The question addressed here is at which share of Al replaced by Pb the lattice parameter a of Al2GaAsP2 (I-4m2) reaches 3.9050 Å, within 0.0040 Å. It is answered by r2SCAN+rVV10 calculations in the unnamed code. Runs can be performed at 0, 5.56, 10 and 25 % and at no other settings.

At 5.56 %, the first calculation yields 3.9238 Å.

The first result lies above the target, but the direction in which to proceed cannot be inferred from one run. At 0 %, the value is 3.9068 Å. The target, 3.9050 Å, is thus reached within the tolerance after two runs.